This section describes a search for the strain along [100] under uniaxial stress that brings the transverse strain of AlIn3Sb2P2 (Amm2) to 0.63 %, within a tolerance of 0.06 %. All runs used PBEsol in VASP 6.6.1. Only the settings -2, -1, +1 and +2 % are accessible in these calculations.

At +2 %, the first calculation yields −0.55 %.

At this point the value is too low. It is known that a crystal that is stretched in one direction usually shrinks across it. Following this, we chose +1 %, which gives −0.27 %.

Fitting a straight line to the last two points gives an estimate of about −2.2 %. The next run is at the nearest available setting, −2 %, and gives 0.60 %.

This is within the tolerance, so the search is complete.